At what strain along [0001] under uniaxial stress does the maximum zone-centre phonon frequency without LO shift of AlBN2 (P3m1) come to 974.63 cm⁻¹, within 3.00 cm⁻¹? Calculations with PBEsol in Quantum ESPRESSO 7.5 provide the answer. I could run the calculations only at the following settings: -1.2, 0, +1.2 and +2.4 %.

The first run, at 0 %, gave 1019.83 cm⁻¹. Too high a value and no indication of direction led to a second run, at -1.2 %, which yielded 1042.30 cm⁻¹. According to a linear estimate, the target lies at about +2.4 %. The run at +2.4 %, as close to this as the settings allow, gave 972.64 cm⁻¹. Since this value lies within the tolerance, no further runs were needed, and the search took three runs in total.